Among 13 crystals of space group Amm2, the goal is a density of 4.2 g/cm³, within 0.3 g/cm³. Candidates are calculated individually with PBEsol using the unnamed code. The table below lists the mean atomic mass of each candidate, which is known in advance.

| candidate | mean atomic mass (u) |
|---|---|
| KScNb2O6 | 37 |
| Zr2Hf2TaNbN6 | 75 |
| ZrHfTiAlN | 72 |
| SrZrSi2 | 59 |
| GaCu2Ag4Sn | 93 |
| Ga3Au | 102 |
| TiTaGe2 | 94 |
| AlWSeS3 | 64 |
| ZrHf3S8 | 74 |
| Ti3SiN2 | 33 |
| Ni3Pd2PtSi3 | 74 |
| HfWO5 | 63 |
| Ni5AgAu7Sb3 | 134 |

Earlier results show that, for crystals of space group Amm2, those with a higher mean atomic mass mostly have a higher density. The choice of candidates follows this.

1. For the first calculation I took Ni3Pd2PtSi3. The result is 10.0 g/cm³.
2. The value is above the target. A crystal with a lower mean atomic mass is needed, so I took Ti3SiN2 (mean atomic mass of 33 u), and it gives 4.2 g/cm³.

This crystal matches the target within tolerance, which ends the search.